I look for the share of N replaced by C that gives Ca2N (R-3m) a lattice parameter a of 3.68 Å, within 0.01 Å. Method: optB88-vdW, run in CP2K. Runs are possible at 0, 8.33, 14.29 and 25 % only.

Starting point 14.29 %. Result: 3.64 Å. Too low. One run does not show which way to go, so I try 8.33 %. It gives 3.63 Å. Further from the target than before. I switch sides and run 25 %, which gives 3.67 Å. This result is within the tolerance, so no further runs are needed.